For CdSe (zinc blende), the pressure giving a change in volume per atom of -6.82 % (within 0.40 %) is determined by Stillinger-Weber calculations in LAMMPS. Only the settings 2, 4, 6 and 8 GPa are accessible to the calculations.

We start at 2 GPa and obtain -3.48 %. With the value of the first run too high at the extreme setting, the search can proceed in one direction only. It continues with 4 GPa, giving -6.55 %. This is within tolerance of the target, -6.82 %, and the search ends after two runs.